## Searching among sheets that contain bismuth for a prescribed interlayer binding energy

To identify which of 8 sheets that contain bismuth reaches an interlayer binding energy of 0.289 J/m² within 0.005 J/m², the interlayer binding energy is calculated candidate by candidate with r2SCAN+D3(BJ) as implemented in VASP. As a starting point, the layer spacing of each candidate, as determined in earlier calculations, is shown below.

| candidate | form | layer spacing (Å) |
|---|---|---|
| BiSbTe2Se | parallel, Te over Sb | 10.423 |
| BiSbSe3 | parallel, Se over Sb | 9.932 |
| Bi2Te2S | parallel, Te over S | 10.186 |
| BiSbTe2S | turned 180°, Te over Te | 10.137 |
| BiSbTeSe2 | turned 180°, Se over Se | 10.915 |
| Bi2S3 | parallel, S over Bi | 9.502 |
| Bi2Te2Se | parallel, Te over Se | 11.221 |
| Bi2TeSe2 | parallel, Se over Se | 10.972 |

Among sheets that contain bismuth, a larger layer spacing has been found in earlier results to go mostly with a lower interlayer binding energy, and the selection was guided accordingly. A value of 0.176 J/m² is found for the first candidate, Bi2TeSe2. This result is too low, so a crystal with a smaller layer spacing is taken next: BiSbSe3, with a layer spacing of 9.932 Å. It gives 0.291 J/m². The target of 0.289 J/m² is reached within the tolerance, and the search was completed after two runs with this crystal.